## Picking one of the crystals of space group I4/mmm that contain silver by its density

This page tracks a search through 10 crystals of space group I4/mmm that contain silver for a density of 6.406 g/cm³ within 0.300 g/cm³, with each candidate calculated separately in MACE 0.3.16 at the MACE-MPA-0 level. The mean atomic mass is already known for every candidate and is listed below.

\begin{tabular}{lr}
\hline
candidate & mean atomic mass (u) \\
\hline
AgPt2BiO4 & 96 \\
ZrAgGe & 91 \\
Al3Ag & 47 \\
Ag & 108 \\
AgW4 & 169 \\
Na5Ag3O4 & 42 \\
Ag2HgO2 & 90 \\
NiAg3 & 96 \\
Y2AgO4 & 50 \\
Ti2Ag & 68 \\
\hline
\end{tabular}

To pick candidates, we rely on what earlier results for crystals of space group I4/mmm that contain silver show: those with a higher mean atomic mass mostly also have a higher density. Starting with Na5Ag3O4, the density is 4.116 g/cm³. Below target. A candidate with a higher mean atomic mass is taken: Ti2Ag, mean atomic mass = 68 u, giving 6.546 g/cm³. This crystal therefore fulfils the search, which ends after two runs.